Share of Ga replaced by Al as a means of setting the mean nearest-neighbour distance of Ga3Tl3TeSe5 (Cm)

For Ga3Tl3TeSe5 (Cm), the share of Ga replaced by Al is sought that yields a mean nearest-neighbour distance of 2.4923 Å, with a tolerance of 0.0020 Å. Answers are obtained from SevenNet-0+D3(BJ) calculations carried out with SevenNet 0.13.0. In the present work, only the settings 0, 33.3, 66.7 and 100 % were accessible to calculation.

At 33.3 %, the first result is 2.5214 Å. This value is too high, and since a single run does not indicate the direction of change, a second run is made at 100 %. It gives 2.4922 Å. With this result inside the tolerance, the search is complete after two runs in total.